The share of Ta replaced by Nb at which TaAsO5 (Pnma) reaches a target lattice parameter c

For TaAsO5 (Pnma), we search for the share of Ta replaced by Nb at which the lattice parameter c equals 6.913 Å within 0.001 Å. All runs use SevenNet-0+D3(BJ) in SevenNet 0.13.0. The set of possible settings consists of 0, 25, 50, 75 and 100 % and nothing in between.

A first run at 25 % returns 6.906 Å.

This falls short of the target, and one point cannot tell the direction. A second run at 75 % gives 6.920 Å.

A linear estimate puts the target at about 50 %. The closest available setting is 50 %, which yields 6.912 Å.

With this run the target 6.913 Å is met within the tolerance. The search is complete after three runs.

All runs from the steps above appear below, in the order of calculation.

| share replaced (%) | c (Å) |
|---|---|
| 25 | 6.906 |
| 75 | 6.920 |
| 50 | 6.912 |